# Al3Ga3As5N (Pm): density against strain along [001] under uniaxial stress

At which strain along [001] under uniaxial stress does the density of Al3Ga3As5N (Pm) reach 4.673 g/cm³, to within 0.005 g/cm³? Calculations with PET-MAD-S 1.6 in UPET answer this. The available settings are -2.4, -1.2, 0, +1.2 and +2.4 %, and no others.

A first run is made at 0 %. It gives 4.618 g/cm³. The value so far is too low. Since stretching a crystal usually lowers its density, the next setting is -2.4 %, on the side this points to. It gives 4.675 g/cm³. That meets the target of 4.673 g/cm³ within the tolerance, so no further runs are needed. An interpolation between the runs gives about -2.32 % for exactly 4.673 g/cm³.